Here the question is which of 10 crystals that contain potassium gives a formation energy of -0.5787 eV/atom. A deviation of 0.0700 eV/atom is allowed. The formation energy is calculated candidate by candidate, using SevenNet-0 in SevenNet 0.13.0.

Earlier calculations give the volume per atom of each candidate. The table lists them.

| candidate | structure | volume per atom (Å³) |
|---|---|---|
| KCaBi | P4/nmm | 41.98 |
| K2La2Zr3SnO12 | I4mm | 14.40 |
| KAg2AsO4 | I-42m | 16.26 |
| KSrLaTeO6 | F-43m | 15.50 |
| KVS2 | R3m | 20.84 |
| K2IBr | P4/mmm | 36.76 |
| K5I2N | P4/mmm | 38.78 |
| KLi2AuO2 | I4mm | 15.19 |
| KBiO2 | R-3m | 18.03 |
| KLaO2 | P6_3/mmc | 22.28 |

For crystals that contain potassium, earlier results link two properties. When the volume per atom is larger, the formation energy is mostly higher. The search follows this trend.

The search begins with KVS2. The formation energy is -1.0129 eV/atom. The result is below the target. A crystal with a larger volume per atom is needed. KLaO2 has a volume per atom of 22.28 Å³, and it gives -2.4967 eV/atom. Against the rule of thumb, KLaO2 moved the result away from the target. The volume per atom is not the only factor. The search continues. Since the value is too low, a crystal with a larger volume per atom is chosen next. This is K5I2N, with 38.78 Å³, and it gives -0.5759 eV/atom. This is the crystal we were looking for.